At what pressure does the mean nearest-neighbour distance of GaIn2SeS3 (P3m1) come to 2.4834 Å (within 0.0030 Å)? To find out, we ran PBE+D3 calculations in CP2K 2026.2. Runs can only be done at the following settings: 0, 1.5, 3, 4.5 and 6 GPa.

Our first run is at 0 GPa, with a result of 2.4987 Å.

So far the result is too high. The physics helps here: pressure usually brings the atoms closer together. Following that, we go to 3 GPa, which gives 2.4671 Å.

The last two runs, joined by a straight line, point to about 1.5 GPa. So we take 1.5 GPa, the closest available setting, which gives 2.4837 Å.

The target of 2.4834 Å is met within the tolerance, and the search ends here.

The table below collects every run from this page, in the order they were made.

\begin{tabular}{lr}
\hline
pressure (GPa) & mean nearest-neighbour distance (Å) \\
\hline
0 & 2.4987 \\
3 & 2.4671 \\
1.5 & 2.4837 \\
\hline
\end{tabular}